Target: a minimum direct gap of 3.05 eV, within 0.01 eV, for SiGe3N4O2 (P1). Setting varied: strain along [010] under uniaxial stress. Method: PBE+D3(BJ) in GPAW 26.7.0. All calculations use structures previously relaxed with PBE. Calculations are available only at -1.6, -0.8, 0, +0.8 and +1.6 %.

The search starts at 0 %, which gives 3.09 eV. The value lies above the target. With one point the direction is unknown, so a second run follows at +1.6 %, giving 2.99 eV.

A straight line through the two latest results meets the target near +0.64 %, so the next run uses +0.8 % and gives 3.04 eV. That result meets the target of 3.05 eV within the tolerance. The search stops after three runs.

The table gives every run from this text, in order of execution.

```
strain (%)  minimum direct gap (eV)
0                              3.09
1.6                            2.99
0.8                            3.04
```